**Screening of crystals of three elements by minimum direct gap**

Using PBE in SIESTA 5.4.2, the minimum direct gap of 13 crystals of three elements is calculated one candidate at a time until one lies within 0.09 eV of 0.37 eV. The following table lists the mean atomic mass of each candidate, which is already available.

```
candidate,mean atomic mass (u)
LiInSe2 (R-3m),70
HgSiO3 (C2/m),55
Ag3SbSe3 (R3c),97
YNbO4 (C2/c),41
CdHgS2 (Pmm2),94
Na3SbS4 (I-43m),40
Cd4TeS3 (Amm2),84
GaHO2 (Pa-3),26
Ba2SnO4 (I4/mmm),65
Mg4Te3Se (I-42m),70
Ca2SnO4 (Pbam),38
Sc3InN4 (C2/m),38
Rb2PtF6 (P-3m1),53
```

Among crystals of three elements, a higher mean atomic mass has mostly gone with a smaller minimum direct gap in earlier results, and the search uses this as a guide. A first calculation for GaHO2 gives 2.40 eV. This is too high, so a crystal with a higher mean atomic mass is next: LiInSe2, with a mean atomic mass of 70 u. It gives 1.05 eV. A linear estimate from the last two results places the target near a mean atomic mass of 92 u. The closest remaining candidate is CdHgS2, at 94 u, with 0.35 eV. The crystal matches the target value 0.37 eV within the tolerance, which ends the search.